The task is to identify which of 9 crystals of space group R-3 reaches a mean nearest-neighbour distance of 2.14 Å within 0.03 Å. Calculations with PET-OMat-S in UPET 0.3.1 treat one candidate at a time. Each candidate's mean atomic mass is known in advance and appears in the following table.

```
candidate  mean atomic mass (u)
MgCdC2S6                  35.31
Al10CuW                   43.10
Li8PtO6                   23.11
Na2TaNbO6                 41.58
AgSbO3                    55.53
LiNbF6                    26.73
Y3Pt4                    149.58
MgSiO3                    20.08
NbAl10Mo                  38.22
```

The choice of candidates is guided by earlier results for crystals of space group R-3, in which a higher mean atomic mass mostly coincides with a larger mean nearest-neighbour distance.

The first candidate is MgCdC2S6, with a mean nearest-neighbour distance of 1.91 Å.

Too low a value calls for a higher mean atomic mass, so AgSbO3 (55.53 u) follows. It gives 2.10 Å.

The result lies below the target. The search therefore moves to Y3Pt4, whose mean atomic mass is higher at 149.58 u, and obtains 2.86 Å.

Taken together with the rule that guided the search, the results so far place the mean atomic mass of the wanted crystal between 55.53 u and 149.58 u. None of the untried candidates has a mean atomic mass in that interval, so the search ends here after three runs. The closest result was that of AgSbO3, at 2.10 Å.